The runs below seek the pressure at which Li2NbBiSe6 (R-3) has a density of states near the Fermi level of 0.501 states/eV per atom, within 0.008 states/eV per atom. All of them were carried out with PBEsol in CP2K. Calculations in this data set can be run only at 0, 1.5, 3 and 6 GPa, and no intermediate settings are available.

The first run, at 1.5 GPa, gives 0.546 states/eV per atom. Being too high, this first value calls for a second run to find the direction. At 3 GPa the result is 0.505 states/eV per atom. This meets the target of 0.501 states/eV per atom within the tolerance, and the search stopped after two runs in total.